The goal was to identify which of 11 crystals that contain antimony has a density of 4.78 g/cm³ to within 0.10 g/cm³. For this purpose, the density was calculated with PET-OMAD-S in UPET, one candidate after another. The mean atomic mass of each candidate is already known and is listed in the following table.

<table>
<tr><th>candidate</th><th>mean atomic mass (u)</th></tr>
<tr><td>InGeSbS4 (I-4m2)</td><td>62</td></tr>
<tr><td>Ga7Sb3As4 (R3)</td><td>82</td></tr>
<tr><td>CsSb (P2_1/c)</td><td>127</td></tr>
<tr><td>InGeSbTe4 (I-4m2)</td><td>117</td></tr>
<tr><td>Ba3Pd6Sb2AsP3 (Cm)</td><td>97</td></tr>
<tr><td>Sc6CdB2Sb (P4/mmm)</td><td>53</td></tr>
<tr><td>Ba2SbAsS6 (Fm-3m)</td><td>66</td></tr>
<tr><td>IrSbTe (P2_13)</td><td>147</td></tr>
<tr><td>In5Sb4As (P4/mmm)</td><td>114</td></tr>
<tr><td>AlIn3Sb2P2 (Amm2)</td><td>85</td></tr>
<tr><td>GaIn2SbAs2 (P3m1)</td><td>95</td></tr>
</table>

Since earlier results for crystals that contain antimony show that a higher density is mostly found where the mean atomic mass is higher, the search was directed accordingly.

The search started with Ga7Sb3As4, whose density comes out as 5.46 g/cm³. This is above the target, so we turned to a crystal with a lower mean atomic mass, namely InGeSbS4 (62 u), which gives 4.81 g/cm³. This crystal is therefore the one sought, and the search ended after two runs.